For Se (P3_121), we searched for the biaxial strain in the (0001) plane yielding a minimum direct gap of 0.413 eV within 0.020 eV, with each run calculated at the PBE+D3(BJ) level in Quantum ESPRESSO 7.5. Runs can be carried out only at -2, -1, 0, +1 and +2 %, with no intermediate settings.

At 0 %, the initial run returns 0.511 eV.

This is too high, and since a single run does not show which direction to take, a second run was made at -1 %, giving 0.403 eV.

The run at -1 % gives 0.403 eV and thus meets the target, which completes the search after two runs.

Interpolation between the runs places the setting for exactly 0.413 eV at roughly -0.91 %.